Share of Zn replaced by Cd as a control on the volume per atom of Zn4TeSe2S (P-42m)

We search for the share of Zn replaced by Cd that brings the volume per atom of Zn4TeSe2S (P-42m) to 23.608 Å³ within 0.200 Å³, using Stillinger-Weber in LAMMPS 22 Jul 2025. Runs are available at 0, 25, 50, 75 and 100 % and at no other setting.

The first run, at 25 %, gives 24.665 Å³. The value lies above the target. With only one run, the direction is unclear, so a second run at 50 % follows and gives 25.857 Å³. A straight line through the two latest points meets the target near 3 %. At 0 %, the closest available setting, we obtain 23.558 Å³. The value is close enough to the target, so the search concludes after three runs.

All runs described so far appear below, listed in the order of execution.

| share replaced (%) | volume per atom (Å³) |
|---|---|
| 25 | 24.665 |
| 50 | 25.857 |
| 0 | 23.558 |